For BP (wurtzite), the biaxial strain in the (11-20) plane that gives a volume per atom of 12.004 Å³, within 0.020 Å³, is sought here with PET-OMAD-S in UPET 0.3.1. Calculations can be carried out only at the following settings: 0, +0.75, +1.5 and +2.25 %.

Starting at 0 %, the result is 11.556 Å³. At this stage the value is too low. Given that stretching a crystal usually gives it more volume, +0.75 % is the setting to try next, and it gives 11.703 Å³. Next, a linear estimate through the last two runs gives about +2.29 %, so the run is made at +2.25 %, the nearest available. It gives 12.004 Å³. That result lies within the tolerance, so the search stops here after three runs.

In order of execution, the runs discussed so far are summarized below.

| strain (%) | volume per atom (Å³) |
|---|---|
| 0 | 11.556 |
| 0.75 | 11.703 |
| 2.25 | 12.004 |